Finding the biaxial strain in the (0001) plane at which HfTi2Mo3N6 (P3m1) reaches a chosen volume per atom

The aim here is to find the biaxial strain in the (0001) plane at which the volume per atom of HfTi2Mo3N6 (P3m1) reaches 9.77 Å³, within 0.02 Å³. This is done with calculations using PBEsol in VASP. Calculations can only be carried out at the following settings: -1.6, -0.8, 0, +0.8 and +1.6 %.

The search starts at 0 %, where the result is 9.99 Å³. The current result is too high. From physics it is known that stretching a crystal usually gives it more volume. Following this, the next run used -1.6 % and gave 9.76 Å³. This meets the target of 9.77 Å³ within the tolerance, and the search ends.